Target for this series: a lattice parameter b of 4.15 Å for Ti2TaPdSi4 (Pmmm), within 0.01 Å, by adjusting the pressure. Calculations are done with PET-OMAD-S in UPET. Only the settings 0, 5, 10 and 20 GPa were available for the calculations.

A first calculation was made at 10 GPa. It gave 4.28 Å. It is known that pressure usually shortens the lattice parameters. As the present value is too high, the search moved to 20 GPa, which gave 4.15 Å. The result agrees with the target of 4.15 Å within the tolerance, so no further runs are needed. The search took two runs.